Which of the crystals that contain rhenium meets the mean nearest-neighbour distance target

This search goes through 11 crystals that contain rhenium, one at a time, until one shows a mean nearest-neighbour distance of 2.6330 Å within 0.0300 Å. Method: PET-MAD-S 1.6 in UPET.

Candidates with their known mean atomic mass:

| candidate | structure | mean atomic mass (u) |
|---|---|---|
| ReMoO6 | P42_12 | 47 |
| ReWMoSe9 | P3m1 | 98 |
| ReWMoO9 | P3m1 | 51 |
| ZrHf3Re8 | P3m1 | 176 |
| ReWMoS9 | P3m1 | 63 |
| MgReN2 | P6_3/mmc | 60 |
| TaNbRe2 | P2/m | 162 |
| TaVRe2 | P2/m | 151 |
| ReMoO6 | P4/mmm | 47 |
| HfReTe2S2 | Imm2 | 114 |
| TaReSi | Ima2 | 132 |

In crystals that contain rhenium, mean atomic mass is a useful guide, since earlier results mostly pair a higher mean atomic mass with a larger mean nearest-neighbour distance.

The first candidate is ReWMoSe9. Its mean nearest-neighbour distance comes out as 2.2984 Å. That is below the target, so the next candidate should have a higher mean atomic mass: TaVRe2, whose mean atomic mass is 151 u. It gives 2.6498 Å. Close enough to 2.6330 Å, so this crystal is the one looked for.